This record covers a search among 12 films with (11-20) faces for an electron affinity of 3.49 eV within 0.03 eV. The electron affinity of each candidate was calculated individually, using PBEsol+D3(BJ) in GPAW 26.7.0. The crystal structures had been relaxed with PBEsol beforehand. Earlier calculations had given the following values of band gap for the candidates.

| candidate | crystal structure | film | band gap (eV) |
|---|---|---|---|
| AlGaSbP(11-20) | P3m1 | 4.1 Å | 1.6 |
| MgCdTeS(11-20) | P3m1 | 8.6 Å | 1.9 |
| AlAs(11-20) | wurtzite | 10.0 Å | 1.5 |
| Ga2AsP(11-20) | P3m1 | 7.8 Å | 1.6 |
| ZnS(11-20) | wurtzite | 7.6 Å | 2.7 |
| In2PN(11-20) | P3m1 | 7.6 Å | 0.7 |
| In2TeC(11-20) | R3m | 7.9 Å | 0.7 |
| Al2PN(11-20) | R3m | 3.4 Å | 2.7 |
| Ga4Sb2AsN(11-20) | – | 8 Å, N at the surface | 0.3 |
| AgBiPI(11-20) | R3m | 4.1 Å | 0.7 |
| Ga2SbAs(11-20) | – | 8 Å, As at the surface | 0.8 |
| GaInP2(11-20) | P3m1 | 8.0 Å | 1.7 |

For films with (11-20) faces, earlier results indicated that the electron affinity was mostly smaller where the band gap was larger. The search made use of this.

The first candidate was Ga2SbAs(11-20), with an electron affinity of 3.85 eV.

To bring the value down, a larger band gap was needed. GaInP2(11-20), at 1.7 eV, was calculated and returned 3.72 eV.

Too high. The next candidate, MgCdTeS(11-20), had a larger band gap (1.9 eV) and gave 4.00 eV.

The result for MgCdTeS(11-20) moved away from the target, contrary to the rule of thumb, so the band gap was not all that counted. The search continued. Since the value exceeded the target, ZnS(11-20) was chosen for its larger band gap of 2.7 eV. The result was 3.50 eV.

This crystal fulfilled the target, 3.49 eV, and the search ended after four runs.